Crystals of space group Pm: looking for a suitable Young's modulus

Here is the search for a Young's modulus of 203.98 GPa, within 10.00 GPa, among 13 crystals of space group Pm. The Young's modulus was calculated for one candidate at a time, with PET-OMAD-S in UPET.

Earlier calculations already give us the mean nearest-neighbour distance for every candidate, listed here:

| candidate | mean nearest-neighbour distance (Å) |
|---|---|
| Al5GaN6 | 1.8969 |
| Si7GeC8 | 1.8889 |
| Zr3Si2GeN8 | 1.8585 |
| ScAl6GaN8 | 1.9033 |
| Zn3In2Si3N8 | 1.8450 |
| Sr6Ca5La3 | 3.8198 |
| Zr2TiNbSi4 | 2.5321 |
| ZrHf3Ti2N6 | 2.1766 |
| ZrTi3Si4 | 2.4968 |
| Ga7BN8 | 1.8255 |
| GeSn2Pb | 2.7041 |
| Al2GaIn2As3P2 | 2.4425 |
| Ge6Sn2TeSe7 | 2.6859 |

I chose candidates with one trend in mind: in earlier results for crystals of space group Pm, those with a larger mean nearest-neighbour distance tend to have a lower Young's modulus.

Zr3Si2GeN8 was calculated first and gave a Young's modulus of 94.66 GPa. With the result too low, I turned to Ga7BN8, which has a smaller mean nearest-neighbour distance (1.8255 Å), and obtained 286.38 GPa. That is too high, so the next candidate had a larger mean nearest-neighbour distance: Zn3In2Si3N8, at 1.8450 Å. It gave 210.05 GPa. This crystal fits the target, so no further candidates needed checking.